Calculations with PBE+D3(BJ), performed in CP2K, are used to locate the pressure at which AlGaAg2O4 (C2/m) has a band gap of 0.649 eV, within 0.020 eV. All structures entered the calculations already relaxed, the relaxation having been done with PBEsol. Calculations are available only at the following settings: 0, 5, 10, 15 and 20 GPa.

The search begins at 0 GPa, where the result is 0.344 eV.

The search began at the very edge of the available settings, and that first result fell short. The next step was therefore 5 GPa, and it produced 0.446 eV.

A linear estimate from the two most recent results points to roughly 15.0 GPa. The closest setting that can be used is 15 GPa, and it yields 0.660 eV.

That is close enough to the target of 0.649 eV, so the search stops after three runs.